The question is which of 8 crystals of the Cu3Au type has a density of states near the Fermi level of 0.496 states/eV per atom, within 0.009 states/eV per atom. The density of states near the Fermi level is calculated with PBE+SOC in Elk, one candidate at a time. Before these calculations, the geometries were relaxed with PBE.

The table gives the known mean atomic mass of every candidate.

```json
[
  {"candidate": "MnZn3", "mean atomic mass (u)": 62.8},
  {"candidate": "ScGa3", "mean atomic mass (u)": 63.5},
  {"candidate": "Ag3Au", "mean atomic mass (u)": 130.1},
  {"candidate": "MgAg3", "mean atomic mass (u)": 87.0},
  {"candidate": "ZnAg3", "mean atomic mass (u)": 97.2},
  {"candidate": "ScAl3", "mean atomic mass (u)": 31.5},
  {"candidate": "Ag3Hg", "mean atomic mass (u)": 131.1},
  {"candidate": "NbZn3", "mean atomic mass (u)": 72.3}
]
```

The choice is guided by earlier results for crystals of the Cu3Au type: in these, a higher mean atomic mass mostly comes with a lower density of states near the Fermi level.

For Ag3Au, the first candidate, the result is 0.275 states/eV per atom.

Since the result falls short of the target, the next choice is MnZn3, whose mean atomic mass of 62.8 u is lower. It yields 0.541 states/eV per atom.

From a linear estimate, the target should correspond to a mean atomic mass of about 74.2 u. Next is NbZn3, whose mean atomic mass of 72.3 u is nearest to that, giving 0.359 states/eV per atom.

Joining the last two points by a straight line gives about 65.1 u as the mean atomic mass for the target. Among those left, ScGa3 at 63.5 u is nearest, with a result of 0.420 states/eV per atom.

After four runs, the search stops short of its aim. The accumulated results and the guiding rule place the mean atomic mass of the wanted crystal between 62.8 u and 63.5 u. None of the remaining candidates lies in that interval, and the nearest value obtained was 0.541 states/eV per atom, for MnZn3.